The task is to find the share of Zn replaced by Mg at which ZnCdTe2 (P-4m2) has a volume per atom of 31.5 Å³, give or take 0.1 Å³. We use PBEsol in GPAW 26.7.0 and try one setting after another. Only 0, 25, 50, 75 and 100 % are available as settings for the runs, and any answer must be chosen from among them.

We begin with a first run at 75 %, which gives 32.8 Å³. The value is above the target. Since one run does not show the direction, we try 25 % next and get 31.4 Å³. The result lies within the tolerance, which means the search is finished. Reaching 31.5 Å³ took two runs.